Searching among films that contain gallium for a prescribed ionisation energy

Which of 13 films that contain gallium has an ionisation energy of 5.452 eV, within 0.100 eV, is examined here with PBE+D3(BJ) in GPAW 26.7.0, the ionisation energy being calculated for one candidate at a time. Prior to these calculations, the structures were relaxed with PBEsol.

The following table lists the candidates together with their band gap, taken from earlier calculations.

```
candidate,crystal structure,film,band gap (eV)
Ga3SbAsP(11-20),P3m1,6.1 Å,0.2
Al3GaO6(11-20),R-3,7.3 Å,3.0
GaInN2(11-20),P3m1,6.7 Å,1.0
Ga2InAs2P(100),I-4m2,4.0 Å,1.3
AlGaO3(11-20),R3c,4.9 Å,2.1
AlGa2N3(010),Imm2,9.5 Å,2.1
AlGa2Sb3(100),Imm2,8.7 Å,0.6
Ga2O3(100),C2/m,6.0 Å,2.2
GaInAsN(11-20),P3m1,3.7 Å,2.0
GaIn2P3(100),I-4m2,8.1 Å,1.2
AlGaSbP(11-20),P3m1,8.2 Å,1.2
GaTlAsP(11-20),R3m,8.3 Å,0.9
GaAlSb2(11-20),R3m,8.7 Å,0.7
```

Earlier results for films that contain gallium show that those with a larger band gap mostly have a higher ionisation energy. This trend was used to guide the choice of candidates.

The search is begun with AlGaO3(11-20), giving 6.793 eV.

The result lies above the target. Accordingly, GaInN2(11-20), whose band gap of 1.0 eV is smaller, is calculated next and gives 5.490 eV.

This crystal meets the target within the tolerance and is thus the one being looked for.